We search for the share of Se replaced by S that sets the band gap of Sb2Se3 (Pnma) to 0.71 eV within 0.02 eV. Each run uses LDA in GPAW. The crystal structures were relaxed beforehand with PBE+D3(BJ). Calculations are available only at 0, 16.7, 50, 75 and 100 %.

The first run, at 50 %, gives 0.87 eV. The result lies above the target. A second run at 16.7 % is needed to find the direction. It yields 0.75 eV. A linear estimate from the last two runs points to about 6 %. We run the closest available setting, 0 %. This yields 0.70 eV. At 0 %, we obtain 0.70 eV. This satisfies the target of 0.71 eV.